The aim of this search is a band gap of 4.607 eV within 0.100 eV among 10 crystals that contain scandium. The band gap of each candidate was calculated individually with PBEsol in Quantum ESPRESSO.

The mean nearest-neighbour distance of each candidate is known from earlier calculations and is listed below.

```
candidate,structure,mean nearest-neighbour distance (Å)
ScPt3,Cu3Au type,2.79
LaScO3,cubic perovskite,2.18
YSc4InN6,Pm,2.23
Ba2ScNbO6,Amm2,2.13
Sc2Nb2CN3,R-3m,2.20
Sc2HfO5,Cmc2_1,2.03
ScTiN2,P-3m1,2.15
ScVAl2,Pmmm,2.69
La2YScO6,Amm2,2.19
Sc2Hf3PC4,R3m,2.31
```

Earlier results for crystals that contain scandium show that those with a larger mean nearest-neighbour distance mostly have a smaller band gap. I used this to guide the choice of the next candidate. For the first candidate, Sc2Hf3PC4, the calculation gives 0.000 eV. The value is below the target. Moving to a smaller mean nearest-neighbour distance, I calculated Ba2ScNbO6, whose mean nearest-neighbour distance is 2.13 Å, and found 1.391 eV. To raise the result, I turned to Sc2HfO5, which has a smaller mean nearest-neighbour distance of 2.03 Å. Its result is 4.644 eV. This crystal is therefore the one I was looking for.